### Biaxial strain in the (100) plane as a means of adjusting the minimum direct gap of FeSe2 (Pnnm)

We searched for the biaxial strain in the (100) plane at which the minimum direct gap of FeSe2 (Pnnm) equals 2.094 eV to within 0.009 eV. All runs used HSE06 as implemented in VASP 6.6.1. Before these calculations, the structures were relaxed with PBEsol, which is a different method. Calculations are available only at -2.4, -1.2, 0, +1.2 and +2.4 %.

A first calculation at −2.4 % yielded 1.993 eV. At the end of the range, the first run fell short of the target. This leaves only settings on one side as candidates. We therefore turn to −1.2 %. It gives 2.045 eV. Drawing a straight line through the last two results gives about −0.1 % for the target. The closest setting available, 0 %, gave 2.090 eV. This meets the tolerance. In total, the search required three runs.